Searching crystals of space group P6_3mc for one with the wanted volume per atom

Here is the search for a volume per atom of 35.42 Å³, within 0.70 Å³, among 8 crystals of space group P6_3mc. The volume per atom was calculated for one candidate at a time, with rVV10 in Quantum ESPRESSO 7.5.

The mean atomic mass of each candidate, which was already available, is shown in the table that follows.

| candidate | mean atomic mass (u) |
|---|---|
| MoS2 | 53 |
| ZnS | 49 |
| PbBr2 | 122 |
| PbCl2 | 93 |
| SiC | 20 |
| HgS | 116 |
| PbI2 | 154 |
| WS2 | 83 |

For crystals of space group P6_3mc, previous results suggest that where the mean atomic mass is higher, the volume per atom is mostly larger too. I let that guide the search.

ZnS was calculated first and gave a volume per atom of 20.34 Å³. With the result too low, I turned to HgS, which has a higher mean atomic mass (116 u), and obtained 27.32 Å³. Since the result is below the target, I picked PbI2, whose mean atomic mass is higher, at 154 u. It came out at 42.62 Å³. A linear estimate from the last two points suggests a mean atomic mass of roughly 136 u. The closest remaining candidate is PbBr2 at 122 u, which gave 35.38 Å³. So this is the crystal in question, and the search ended after four runs.